### Which strain along [1-100] under uniaxial stress gives the target uniaxial stress for Ta2NbN3 (P-6m2)

I searched for the strain along [1-100] under uniaxial stress that gave Ta2NbN3 (P-6m2) a uniaxial stress of -8.0 GPa within 0.9 GPa, calculating each setting with MACE-MPA-0 in MACE 0.3.16. Only the settings -1.6, -0.8, +0.8 and +1.6 % were available for runs, so I could not check anything in between.

My first run was at +0.8 %. It gave 4.3 GPa. With the result too high, I used the fact that more stretching needs more tensile stress to pick the side of the next step. -0.8 % gave -4.2 GPa.

A linear estimate from the previous two points gave about -1.52 %. I ran the nearest available setting, -1.6 %, which gave -8.4 GPa. With that run inside the tolerance, the search was complete after three runs.